The aim is a mean nearest-neighbour distance of 2.3654 Å for CoPtSiGe (Pmc2_1), within 0.0008 Å. The shear strain between [001] and [100] required is searched for with PET-OMat-S in UPET 0.3.1. Calculations are available for 0, +1.8, +3.6 and +5.4 % only.

The search is started at +5.4 %, which gives 2.3520 Å.

Since the value at the extreme setting was already too low, the search is limited to the settings on one side. +3.6 % is tried next and gives 2.3599 Å.

A linear estimate from the last two runs places the target at about +2.3 %, so the nearest available setting, +1.8 %, is used. It gives 2.3654 Å.

With this, the tolerance is satisfied. In total, three runs were made.